The question was at which biaxial strain in the (001) plane the volume per atom of Al4NiCuW2 (P4/mmm) reached 13.97 Å³, within 0.02 Å³. We answered it with PBEsol calculations in VASP 6.6.1. The available settings were -0.8, 0, +0.8 and +1.6 %. No others could be used.

The first run was at +0.8 %. It gave 13.92 Å³. The current value was too low. The next step followed from the fact that stretching a crystal usually gives it more volume. We chose +1.6 %. It gave 14.01 Å³. +0.8 % and +1.6 % were neighbouring settings. The target of 13.97 Å³ lay between their results. Neither result was within the tolerance. The closer one was +1.6 %, at 14.01 Å³. A straight line between the two results reached the target at about +1.24 %.